Here is the question. At which pressure does the mean nearest-neighbour distance of Cu3AgO2 (R-3m) reach 1.84 Å, within 0.01 Å? We answer it with PBEsol calculations in VASP 6.6.1. The catch is that runs exist for 0, 4, 8 and 16 GPa and for nothing in between.

The first run is at 0 GPa. It gives 1.89 Å. The value came out too high. What we know is that pressure usually brings the atoms closer together. So 8 GPa is the sensible next step. It gives 1.86 Å. Use the last two points for a linear estimate. That gives about 13.3 GPa. The available setting nearest to it is 16 GPa, with 1.84 Å. This meets the target 1.84 Å within the tolerance. No more runs are needed.